**Matching a required minimum direct gap across crystals of two elements**

Among 8 crystals of two elements, the crystal with a minimum direct gap of 3.821 eV, within 0.090 eV, was searched for by calculating candidates individually with HISS in the unnamed plane-wave code. Structural relaxation had been performed separately, using HSE06, before the properties were calculated. For each candidate the mean atomic mass is already available, and the values are listed below.

| candidate | mean atomic mass (u) |
|---|---|
| ZnTe (P6_422) | 96.5 |
| GeSe2 (I-42d) | 76.9 |
| TeO2 (P2_12_12_1) | 53.2 |
| TiO2 (Pbcn) | 26.6 |
| ZnP2 (Pna2_1) | 42.4 |
| ZrO2 (P2_1/c) | 41.1 |
| Pb3O4 (Pbam) | 97.9 |
| In2O3 (R-3c) | 55.5 |

For crystals of two elements, previous calculations indicate that those with a higher mean atomic mass mostly have a smaller minimum direct gap, and the next candidate was chosen on this basis.

The initial candidate was GeSe2, whose minimum direct gap came out at 3.206 eV. The result lies below the target. The next candidate, In2O3, has a lower mean atomic mass (55.5 u) and gave 3.782 eV. This crystal thus satisfies the target of 3.821 eV and concludes the search.